Search among crystals that contain titanium for a target maximum zone-centre phonon frequency without LO shift

The task is to find which of 8 crystals that contain titanium has a maximum zone-centre phonon frequency without LO shift of 482 cm⁻¹, within 10 cm⁻¹. The maximum zone-centre phonon frequency without LO shift is calculated for one candidate at a time with SevenNet-l3i5 in SevenNet.

Values of volume per atom for each candidate, from earlier calculations, are listed below.

| candidate | structure | volume per atom (Å³) |
|---|---|---|
| TiCo | CsCl type | 13.20 |
| Ti2GaN | R3m | 13.11 |
| Ti2Al8NiCu | P4/mmm | 17.75 |
| TiMn2SnO6 | R3 | 11.89 |
| TiCrN2 | P-6m2 | 10.67 |
| TiAl2PbO6 | R32 | 10.49 |
| La2TiZnO6 | Fm-3m | 12.44 |
| TiMo2B6 | R-3m | 8.72 |

For crystals that contain titanium, earlier results indicate that a larger volume per atom mostly goes with a lower maximum zone-centre phonon frequency without LO shift. The next candidate is chosen on this basis.

1. First run: TiMn2SnO6, with a maximum zone-centre phonon frequency without LO shift of 619 cm⁻¹.
2. The result exceeds the target. The next candidate has a larger volume per atom: TiCo (13.20 Å³), which gives 117 cm⁻¹.
3. From a straight line through the two most recent results, the target lies at a volume per atom of about 12.25 Å³. The next run is therefore La2TiZnO6 (volume per atom 12.44 Å³), giving 791 cm⁻¹.
4. The linear estimate is a volume per atom of about 12.79 Å³. Among the candidates not yet calculated, Ti2GaN is closest with 13.11 Å³. It gives 488 cm⁻¹.

The crystal therefore matches the target, and no further candidates are needed.